# Selecting from crystals that contain barium by their formation energies

Among 17 crystals that contain barium, the task is to identify a crystal whose formation energy equals −2.99 eV/atom within 0.10 eV/atom. Each candidate in turn is calculated with PBE in SIESTA. The following table gives the mean atomic mass of each candidate, which is known beforehand.

\begin{tabular}{lr}
\hline
candidate & mean atomic mass (u) \\
\hline
Ba4TiRuSn2O12 (I4/mmm) & 56.38 \\
BaLaScO4 (I4mm) & 55.03 \\
BaCaZr2O6 (Fm-3m) & 45.59 \\
BaZr2SnO6 (Pmm2) & 53.45 \\
Ba2Au3Bi3O8 (R32) & 101.28 \\
BaSrIn2O5 (Cm) & 59.40 \\
BaIn2SbP (P6\_3mc) & 103.94 \\
Ba2ScNbS6 (Fm-3m) & 60.49 \\
Ba2ZrTiO6 (P4/mmm) & 50.97 \\
BaCaBi2Sb2 (Cm) & 139.81 \\
BaAg2O2 (P-3m1) & 77.01 \\
Ba2ScVN4 (P4mm) & 53.32 \\
BaCaLiMgZn2 (Pm) & 56.57 \\
BaZrSnPbO6 (Pmm2) & 65.05 \\
Ba2TiSnO6 (Amm2) & 53.72 \\
BaSrTi2O6 (Amm2) & 41.67 \\
BaPd2As2 (I4/mmm) & 100.00 \\
\hline
\end{tabular}

Earlier results suggest a useful rule for crystals that contain barium: where the mean atomic mass is higher, the formation energy is mostly higher as well. The search followed this rule in choosing candidates.

The first candidate is Ba2ScVN4, and its formation energy comes out as −1.34 eV/atom. With the result too high, BaSrTi2O6 is chosen next for its lower mean atomic mass of 41.67 u. It gives −3.06 eV/atom. Since this lies within the tolerance, the crystal in question is the one sought, and the search stops after two runs.